**A target elastic constant C11 among crystals of four elements**

We look among 12 crystals of four elements for one whose elastic constant C11 is 306 GPa, to within 20 GPa. Each candidate is calculated separately with MACE-MPA-0 in MACE. For every candidate, the volume per atom is available from earlier calculations. They are listed below.

| candidate | volume per atom (Å³) |
|---|---|
| TiCr2WC2 (P4mm) | 10.84 |
| NbV2B2C (P-3m1) | 10.41 |
| NaLaZr2O6 (P4/mmm) | 14.37 |
| HfTaNbC3 (P3m1) | 11.64 |
| GaTlCu2S4 (I-42m) | 20.95 |
| Cs4GePb3Br12 (Im-3m) | 41.55 |
| TaSi2SbO8 (I-4m2) | 11.63 |
| ScGaN2O8 (P-4) | 12.62 |
| CaCdAsBr (P-6m2) | 31.17 |
| LaGa2BO6 (R32) | 11.17 |
| B2AsPO8 (I-4) | 11.72 |
| LiRePb2O6 (Fm-3m) | 12.89 |

Earlier results for crystals of four elements show that those with a larger volume per atom mostly have a lower elastic constant C11. That guides the choice here.

We start with Cs4GePb3Br12, which gives 44 GPa.

Too low, so we go to a smaller volume per atom: CaCdAsBr (31.17 Å³), which gives 55 GPa.

Too low. So next a crystal with a smaller volume per atom: GaTlCu2S4, whose volume per atom is 20.95 Å³. It gives 84 GPa.

The result is below the target, so we move to a smaller volume per atom. NbV2B2C has 10.41 Å³ and gives 464 GPa.

A linear estimate puts the required volume per atom at about 14.79 Å³. Among the remaining crystals NaLaZr2O6, at 14.37 Å³, is nearest. Its result is 296 GPa.

This is the crystal that was sought, with a value matching 306 GPa.